# Worked exercise: searching crystals that contain manganese for a given maximum lasting d-shell moment

The task is to find, among 8 crystals that contain manganese, a crystal with a maximum lasting d-shell moment of 3.604 μB, within 0.060 μB. The maximum lasting d-shell moment is computed for one candidate after another, using PBEsol+DMFT in w2dynamics. All crystal structures had been optimized with r2SCAN before the calculations. The calculations assume a paramagnet at 600 K.

For each candidate, the maximum instantaneous d-shell moment is known from earlier work. We list them here.

| candidate | max. instantaneous moment of a d shell (μB) |
|---|---|
| CaMnPF (P4/nmm) | 4.3 |
| MnCo5Ni2 (I4/mmm) | 3.4 |
| Mn2CdSe2S (Imm2) | 4.8 |
| MnSe (zinc blende) | 4.8 |
| Mn2Co4PbSb (P4/mmm) | 3.8 |
| Mn4Al5Ni (P4/mmm) | 3.0 |
| MnCoIrGe (F-43m) | 3.7 |
| MnCoPtGe (F-43m) | 3.9 |

For crystals that contain manganese, earlier results link the maximum instantaneous d-shell moment to the maximum lasting d-shell moment. A larger maximum instantaneous d-shell moment mostly comes with a larger maximum lasting d-shell moment. The search follows this trend.

A first calculation for Mn2CdSe2S yields a maximum lasting d-shell moment of 4.807 μB. The result exceeds the target. The next candidate should have a smaller maximum instantaneous d-shell moment. We take Mn2Co4PbSb, whose maximum instantaneous d-shell moment is 3.8 μB, and obtain 3.645 μB. The value matches the target within the tolerance. This crystal is the one sought, found after two runs.